The question here is at which share of Na replaced by Ag the volume per atom of Na2Se (antifluorite) reaches 22.03 Å³, within 0.20 Å³. I answered it with r2SCAN calculations in VASP 6.6.1. Only a fixed set of settings could be run, namely 0, 37.5, 62.5 and 100 %.

I began at 100 %, which gave 21.76 Å³. At the extreme setting used first, the result came out too low. This left settings on one side only, and the following run, at 62.5 %, gave 22.53 Å³. This search found no suitable setting. For the neighbouring settings 62.5 % and 100 %, the results lie on either side of 22.03 Å³, each outside the tolerance. I take 100 %, at 21.76 Å³, as the closest, and linear interpolation suggests about 87 %.